Target longitudinal speed of sound 4.83 km/s, tolerance 0.08 km/s, among 11 crystals that contain copper. Calculations one candidate at a time, MACE-MPA-0 in MACE.

Listed below, the mean atomic mass of every candidate, known beforehand.

| candidate | structure | mean atomic mass (u) |
|---|---|---|
| Cu4PdSn | C2 | 80 |
| AlGaCu2Te2Se2 | C2 | 80 |
| Co2CuTe4 | spinel | 99 |
| Al3Cu | P4/mmm | 36 |
| Ga2CuAuO4 | P-6m2 | 58 |
| Ni7Cu | Fm-3m | 59 |
| CuHgTeS | P-4m2 | 106 |
| AlCu2Au | Pmmm | 88 |
| Ti2AlCu | I4/mmm | 47 |
| CaZnCu4 | P-6m2 | 60 |
| Ti3Al2Ni2Cu3 | Amm2 | 51 |

The choice of candidate relies on earlier results for crystals that contain copper, in which a higher mean atomic mass mostly came with a lower longitudinal speed of sound.

For Ti2AlCu, calculated first, the result is 5.80 km/s.

A higher mean atomic mass should lower the result. Candidate CaZnCu4 (60 u) gives 4.46 km/s.

Straight-line estimate: mean atomic mass 56 u. Next: Ga2CuAuO4, at 58 u. Result 4.85 km/s.

The target was 4.83 km/s, and this crystal meets it. Search stopped after three runs.